### Which of the films with (010) faces has the wanted electron affinity

The question is which of 12 films with (010) faces has an electron affinity of 2.962 eV, within 0.080 eV. The electron affinity is calculated with LDA in GPAW 26.7.0, one candidate at a time. These values rest on structures relaxed with r2SCAN.

Earlier calculations already give the band gap of every candidate. They are listed below.

| candidate | crystal structure | film | band gap (eV) |
|---|---|---|---|
| AgSbSe(010) | Pnma | 4.3 Å | 0.42 |
| NaHS(010) | P2_1/m | 9.0 Å | 2.95 |
| ZrGeO4(010) | P2_1/c | 9.3 Å | 2.71 |
| Si3Ge(010) | Pmc2_1 | 20.1 Å, H-capped | 0.47 |
| Si4GeSn(010) | Imm2 | 12.0 Å, H-capped | 0.49 |
| Si5Sn(010) | Imm2 | 17.8 Å, H-capped | 0.45 |
| TlBS3(010) | P2_1/c | 5.9 Å | 2.00 |
| PbSO3(010) | P2_1/m | 5.4 Å | 3.20 |
| Al2GaAs2P(010) | Imm2 | 17.8 Å | 0.96 |
| BiSeI(010) | Pnma | 4.2 Å | 1.94 |
| SrSO3(010) | P2_1/m | 10.5 Å | 3.93 |
| Al2Ga2AsP3(010) | Cm | 9.8 Å | 0.91 |

Earlier results for films with (010) faces point to a rule that holds for most of them: a larger band gap goes with a smaller electron affinity. The candidates were picked on that basis.

First candidate: ZrGeO4(010), giving 5.169 eV. Since the value is too high, the next choice is SrSO3(010), whose band gap is larger at 3.93 eV. The result is 2.082 eV. The linear estimate from the last two results is a band gap of about 3.58 eV. The closest remaining candidate is PbSO3(010), at 3.20 eV, giving 2.936 eV. This is the crystal in question. The search is finished after three runs.